At what pressure does Ga2InP3 (Imm2) reach a minimum optical phonon frequency of 64.2 cm⁻¹, to within 0.6 cm⁻¹? Calculations with PBEsol in VASP can settle this. You can't pick an arbitrary value here. Runs are possible only at 0, 2, 4 and 8 GPa.

Starting at 0 GPa, the run gives 76.1 cm⁻¹. Too high on the first try, and that try was already at one end of the range. So the remaining candidates all lie on one side, and the next run uses 2 GPa, giving 73.1 cm⁻¹. Drawing a straight line through the last two points puts the target near 7.9 GPa. The closest setting I can use is 8 GPa, and it gives 64.3 cm⁻¹. The result is within the tolerance around the target, which ends the search after three runs.